Question: which of 8 crystals of four elements reaches an effective electron mass of 0.42 mₑ, within 0.02 mₑ? I answer it one calculation at a time, with revPBE+D3(BJ) in SIESTA 5.4.2.

Earlier calculations give the minimum direct gap of each candidate:

| candidate | minimum direct gap (eV) |
|---|---|
| Al8Te2Se3S3 (P3m1) | 1.3 |
| ZnCd2Te2Se (P3m1) | 0.7 |
| SrMgTeSe (R3m) | 2.2 |
| Li2PNO2 (Cmc2_1) | 6.1 |
| MgCd2Te2Se (P3m1) | 0.8 |
| Ga8Te2Se3S3 (P3m1) | 0.4 |
| Sr2BBrN2 (R-3m) | 3.3 |
| Ga3SbAsP (Imm2) | 0.5 |

Earlier results for crystals of four elements show that those with a larger minimum direct gap mostly have a larger effective electron mass. I use this to choose candidates.

1. Starting with Ga3SbAsP: 0.05 mₑ.
2. That is below the target. Next is SrMgTeSe, with a larger minimum direct gap of 2.2 eV. Result: 0.19 mₑ.
3. Too low a result was obtained, and the next candidate, Sr2BBrN2, was picked for its larger minimum direct gap of 3.3 eV. Its result is 0.39 mₑ.
4. Below target. The next choice is Li2PNO2, with a larger minimum direct gap of 6.1 eV, giving 0.57 mₑ.

I found no match. From the results so far and the rule behind the search, the crystal I want should have a minimum direct gap between 3.3 eV and 6.1 eV, but none of the untried candidates falls in that range. The closest was Sr2BBrN2, at 0.39 mₑ.